The aim is to find the biaxial strain in the (001) plane at which Hg4Se3S (P-43m) has a mean nearest-neighbour distance of 2.5719 Å, to within 0.0020 Å. Calculations were carried out with Stillinger-Weber in LAMMPS 22 Jul 2025. Only the following settings can be computed: -2.4, -1.2, 0, +1.2 and +2.4 %.

At +1.2 %, the initial calculation yields 2.5884 Å.

So far the value is too high. It is known that stretching a crystal usually moves its atoms apart. The search therefore continues with -1.2 %, and the result is 2.5729 Å.

This value meets the target within the tolerance, and the search is therefore complete.